We search 13 crystals of space group Pm for one with a longitudinal speed of sound of 6.798 km/s, within 0.100 km/s, and calculate the longitudinal speed of sound with PET-OMAD-S in UPET for one candidate at a time. For every candidate, the mean atomic mass is known in advance. The table lists it.

| candidate | mean atomic mass (u) |
|---|---|
| ZnCd2Te3 | 112.17 |
| Si5PbN8 | 32.83 |
| ZrPt3Si3Ge | 104.17 |
| Ga2InBAs4 | 70.60 |
| Ga5InAs4N2 | 65.93 |
| MgZn8CdSe10 | 72.47 |
| TaNbSe3 | 102.15 |
| HfPt3Si4 | 109.51 |
| NbZn2BiN4 | 61.08 |
| Ga3AlN4 | 36.52 |
| Ti3WSi4 | 54.97 |
| Al2GaInSb4 | 90.69 |
| ZrHfTi2Si2Ge2 | 70.86 |

For crystals of space group Pm, earlier results show that the longitudinal speed of sound mostly falls as the mean atomic mass rises, with a higher mean atomic mass giving a lower longitudinal speed of sound. This steers the search.

The search begins with MgZn8CdSe10. Its longitudinal speed of sound is 4.196 km/s.

The result is too low, so we move to a crystal with a lower mean atomic mass: Si5PbN8, with 32.83 u. It gives 7.777 km/s.

The linear estimate through the last two points is a mean atomic mass of 43.67 u. The nearest candidate still open is Ga3AlN4, with 36.52 u. The result is 7.733 km/s.

The last value lies above the target, so the next candidate needs a higher mean atomic mass. We choose Ti3WSi4 (54.97 u), which gives 6.865 km/s.

This crystal meets the criterion, and the search closes.